Finding the pressure that gives SrTi2PbO6 (I-42m) the wanted change in volume per atom

We want to find the pressure at which SrTi2PbO6 (I-42m) has a change in volume per atom of -2.73 %, within 0.40 %. The runs are done with PBEsol in VASP. Keep in mind that calculations are available only at 4, 8, 12 and 16 GPa, so the answer has to be one of these settings.

We start at 4 GPa and obtain -2.04 %. Result of the first run, at an extreme setting: too high. Settings on one side are therefore excluded, and 12 GPa is run next. It gives -5.56 %. We now know the target lies between 4 GPa and 12 GPa. Trying 8 GPa in that interval, we find -3.88 %. The search ends without a match. The neighbouring settings 4 GPa and 8 GPa give results on either side of -2.73 %, and both fall outside the tolerance. Of the two, 4 GPa comes closest, at -2.04 %. Interpolating linearly between them puts the target at about 5.5 GPa.